# Finding a crystal with a chosen extinction coefficient at 589 nm among crystals that contain tellurium

The task is to find, among 13 crystals that contain tellurium, a crystal whose extinction coefficient at 589 nm is 2.761 within 0.100. The calculations use r2SCAN in VASP 6.6.1. They are done one candidate at a time.

The following table lists the minimum direct gap of the candidates. All values come from earlier calculations.

```
candidate           minimum direct gap (eV)
CdCu2SiTe4 (Ama2)                     0.538
Zn3Be2TeS4 (R3m)                      1.893
AlGaTeS2 (Pmm2)                       2.727
CuTeCN (P6_3mc)                       1.550
InTe (I4/mcm)                         0.247
Al2TeS2 (I4_1md)                      3.265
Bi2TeO6 (Cmce)                        2.019
CdCu2SiTe4 (I-42m)                    0.740
Ga2TeSeS (Cc)                         2.337
Al2Te3 (I4_1md)                       2.328
Pb3Te2Se (I4/mmm)                     0.735
Mg2Zn3TeS4 (R3m)                      0.695
TeO2 (P4_12_12)                       3.486
```

We know something from earlier results. In crystals that contain tellurium, the extinction coefficient at 589 nm is mostly lower when the minimum direct gap is larger. The search uses this. We calculate Pb3Te2Se first. Its extinction coefficient at 589 nm is 3.266. Too high. The next choice is CuTeCN, whose minimum direct gap is larger, at 1.550 eV. Its result is 0.214. Linear estimate from the last two results: minimum direct gap about 0.870 eV. Closest remaining candidate CdCu2SiTe4 (I-42m) (0.740 eV) gives 0.924. The search ends here without a match. From the results so far and the rule that guided the search, the wanted crystal should have a minimum direct gap between 0.735 eV and 0.740 eV. None of the untried candidates has a minimum direct gap in that range. The closest result was that of Pb3Te2Se, at 3.266.